### Search over strain along [0001] under uniaxial stress for a target mean nearest-neighbour distance of NbN (NiAs type)

At which strain along [0001] under uniaxial stress does the mean nearest-neighbour distance of NbN (NiAs type) reach 2.2212 Å, within 0.0008 Å? Calculations with MACE-MPA-0 in MACE answer this. The available settings are limited to 0, +1, +2 and +3 %.

The first run is at 0 % and gives 2.2198 Å. So far the value is too low. It is known that stretching a crystal usually moves its atoms apart. This points to +2 % as the next setting. The result is 2.2275 Å.

The results at 0 % and +2 % lie on either side of the target. The run at +1 % lies between them and gives 2.2236 Å. No setting meets the target. The target 2.2212 Å falls between the results for 0 % and +1 %, which are neighbours. Both miss the tolerance. The nearer one is 0 %, at 2.2198 Å. Linear interpolation gives about +0.4 %.

All runs are listed below in the order they were made.

```
strain (%)  mean nearest-neighbour distance (Å)
0                                        2.2198
2                                        2.2275
1                                        2.2236
```